**Finding the biaxial strain in the (001) plane that gives SiGe3 (P-4m2) the required elastic constant C12**

Target: an elastic constant C12 of 16.8 GPa for SiGe3 (P-4m2), within 0.7 GPa. Setting varied: biaxial strain in the (001) plane. Method: PBEsol in Quantum ESPRESSO 7.5. Only the settings -3, -1.5, 0, +1.5 and +3 % can be used here, so any value in between has to be judged from these runs.

At 0 %, the result is 22.5 GPa. Too high. One run is not enough to know which way to go, so the next run is at -3 %. It gives 34.9 GPa. Drawing a straight line through the last two results, the target falls at about +1.4 %. The nearest setting we can use is +1.5 %. It gives 18.9 GPa. The last step went the right way but not far enough. Going further, to +3 %, gives 17.1 GPa. This falls inside the tolerance, so no further runs are needed. In total the search took four runs.